# Determination of the thickness of a film with (010) faces at which NiPtGe2 (P2_1/c) attains a specified work function

This record addresses the following question: at which thickness of a film with (010) faces does the work function of NiPtGe2 (P2_1/c) reach 4.671 eV, within 0.005 eV? The answer is determined by calculations with PBEsol in the unnamed plane-wave code. Calculations are available only at the following settings: 5.9, 8.9, 11.9 and 14.8 Å.

The run at 8.9 Å, the first of the series, gives 4.761 eV. The value is too high, and a single point does not indicate the direction of change. A second run at 14.8 Å gives 4.673 eV. The result is close enough to 4.671 eV, so no further runs are needed. The search took two runs.